Finding the biaxial strain in the (001) plane that gives C (diamond) a wanted birefringence

Question: at what biaxial strain in the (001) plane is the birefringence of C (diamond) equal to 0.014, within 0.002? Method: PBE calculations with the unnamed plane-wave code. Only the settings -1.5, -1, -0.5 and 0 % are available for runs.

We start at 0 % and get 0.000. The first result, taken at an end of the range, was too low. That leaves settings on one side only, so we go on with −0.5 %, which yields 0.014. The result is within the tolerance, so no more runs are needed. The search took two runs.